The question here is which of the 11 crystals of three elements comes to a maximum zone-centre phonon frequency without LO shift of 139.2 cm⁻¹, to within 20.0 cm⁻¹. Calculations are done one candidate at a time, with PET-MAD-S 1.6 in UPET.

For each candidate, the mean nearest-neighbour distance is already known from earlier calculations and is given here.

```
candidate,structure,mean nearest-neighbour distance (Å)
InPS2,P-6m2,2.52
Mg2TlCd,F-43m,3.13
Cd5Hg3Te8,Cm,2.84
Ti2SiC,Pmmn,2.19
Sr4Cl5F3,P-43m,2.85
Ta3NbC4,I4/mmm,2.22
Ca3Br4F2,I4/mmm,2.51
WMoN2,C2/m,2.17
La2Br3F3,P-6,2.73
KBaI3,P4/mbm,3.47
HfNbGe4,F222,2.67
```

Earlier results for crystals of three elements show that those with a larger mean nearest-neighbour distance mostly have a lower maximum zone-centre phonon frequency without LO shift, and this guided the choice of candidates.

HfNbGe4 is calculated first and gives 249.3 cm⁻¹. Too high. Moving to a larger mean nearest-neighbour distance, the search takes Sr4Cl5F3, at 2.85 Å, which returns 247.7 cm⁻¹. The value is above the target, so Mg2TlCd is chosen for its larger mean nearest-neighbour distance of 3.13 Å. Its result is 186.7 cm⁻¹. Draw a straight line through the last two results. It reaches the target near a mean nearest-neighbour distance of 3.35 Å. The closest remaining candidate is KBaI3 (3.47 Å), and it gives 133.2 cm⁻¹. This crystal meets the target within the tolerance, and the search finished after four runs.